GeSe (single layer): the share of Se replaced by S is sought at which the mean nearest-neighbour distance equals 2.464 Å within 0.006 Å. Runs use PBE in GPAW. Runs are available only at 0, 25, 50, 75 and 100 %.

At 0 % the result is 2.530 Å. Run one sat at the edge of the available settings and came out too high. With one side left to search, 25 % is next. Result: 2.492 Å. By a linear estimate the target lies at about 43 %. The next run is at the nearest available setting, 50 %: 2.463 Å. The result lies within tolerance. Total: three runs.